## The elastic constant C11 of crystals with the antifluorite structure and the search for a target value

Here, 10 crystals with the antifluorite structure are candidates. One of them should have an elastic constant C11 of 88 GPa, within 5 GPa. The candidates are calculated one by one with WC, using SIESTA 5.4.2.

For each candidate, volume per atom has already been calculated. The results are given in the table.

```json
[
  {"candidate": "Zn2Pb", "volume per atom (Å³)": 23.26},
  {"candidate": "Al2Pt", "volume per atom (Å³)": 17.50},
  {"candidate": "Ti2Pt", "volume per atom (Å³)": 18.51},
  {"candidate": "Zn2Ge", "volume per atom (Å³)": 17.50},
  {"candidate": "Ga2Au", "volume per atom (Å³)": 19.31},
  {"candidate": "Cu2Ru", "volume per atom (Å³)": 15.05},
  {"candidate": "Al2Au", "volume per atom (Å³)": 18.42},
  {"candidate": "Cu2Pt", "volume per atom (Å³)": 15.63},
  {"candidate": "Zn2Sn", "volume per atom (Å³)": 21.17},
  {"candidate": "Mg2Ge", "volume per atom (Å³)": 21.76}
]
```

It has been found for crystals with the antifluorite structure that, where the volume per atom is larger, the elastic constant C11 is mostly lower. This guides the search.

The first choice is Cu2Ru, with a result of 135 GPa. The value is too high. The next candidate, Al2Pt, has a larger volume per atom (17.50 Å³). For it, 178 GPa is obtained. The result for Al2Pt does not follow the rule of thumb. It is further from the target. More than the volume per atom must matter. The search continues. To lower the result, a crystal with a larger volume per atom is selected: Zn2Sn (21.17 Å³). Its calculation yields 46 GPa. From a straight line through the last two results, about 20.00 Å³ is expected for the volume per atom. Ga2Au is nearest among those left, with 19.31 Å³. It gives 92 GPa. This crystal is accordingly the one looked for, and no further crystals are examined.